This search asks at which pressure the volume per atom of Cu (fcc) reaches 11.13 Å³, within 0.03 Å³. PBEsol calculations in GPAW answer it. The data set contains runs at 0, 2.5, 5, 7.5 and 10 GPa only.

At 0 GPa, the first calculation yields 11.44 Å³.

The current value is too high, and pressure lowers the volume per atom. The search therefore continues with 5 GPa, where it finds 11.12 Å³. With this result inside the tolerance, the search is complete.